For ZnHgTeSe (P3m1), the question is which biaxial strain in the (11-20) plane brings the maximum zone-centre phonon frequency without LO shift to 182 cm⁻¹, within 1 cm⁻¹. Runs with PET-OMat-S in UPET settle it. Calculations are available only at the following settings: -1.5, 0, +1.5 and +3 %.

The first run, at 0 %, gives 192 cm⁻¹. That lies above the target, but from one point we cannot yet tell the direction. A second run at −1.5 % gives 199 cm⁻¹. A linear estimate from the last two runs places the target near +2.1 %. We take the nearest available setting, +1.5 %, and obtain 182 cm⁻¹. The target of 182 cm⁻¹ is thus met within the tolerance, and the search ends.